This search looks for the shear strain between [001] and [110] that brings the minimum direct gap of SiO2 (rutile) to 5.464 eV within 0.006 eV. All runs use LDA in GPAW. Runs are possible at 0, +2.25, +4.5 and +6.75 % only, so the answer has to be one of these settings.

With the setting at +2.25 %, the first result is 5.568 eV.

Since the value is above the target and a single run gives no direction, a second run follows at +6.75 %, giving 5.468 eV.

That result lies close enough to 5.464 eV, so no further run is needed.